The task is to find the biaxial strain in the (001) plane at which the in-plane stress of AlGa3SbAs2P (Pm) reaches 0.968 GPa, within 0.200 GPa, using GFN1-xTB calculations in tblite 0.8.0. Only the settings -1.5, -0.75, +0.75 and +1.5 % were available for the runs.

The search begins at −0.75 %, with a result of −0.908 GPa. The value so far is too low. Since more stretching needs more tensile stress, the next setting is +1.5 %, which gives 1.690 GPa. The last two runs, joined by a straight line, point to about +0.87 %. The run is made at +0.75 %, the nearest available setting, with a result of 0.876 GPa. With 0.876 GPa at +0.75 %, the target is met after three runs.

The table that follows gives every run in the sequence in which it was carried out.

```
strain (%)  in-plane stress (GPa)
−0.75                      −0.908
1.5                         1.690
0.75                        0.876
```